Here I looked for the strain along [001] under uniaxial stress that gives Cs2MgH2F2 (I4/mmm) a minimum direct gap of 3.898 eV, allowing a deviation of 0.009 eV. All runs used PBE in ABINIT. For the crystal structures, a relaxation with another method, PBEsol, was done first. Since the calculations can only be done at -3, -1.5, 0, +1.5 and +3 %, the question really comes down to which of these settings gets closest.

A first run at 0 % gives 3.852 eV.

That is too low, and one run alone does not tell which way to go, so the second run is at -3 %. It gives 3.945 eV.

A linear estimate from the last two runs suggests -1.5 %. I ran the nearest available setting, -1.5 %, and got 3.899 eV.

This is close enough to the target of 3.898 eV, and the search ends after three runs.

So you can follow the steps, I have put all the runs in a table in the order they were made.

| strain (%) | minimum direct gap (eV) |
|---|---|
| 0 | 3.852 |
| -3 | 3.945 |
| -1.5 | 3.899 |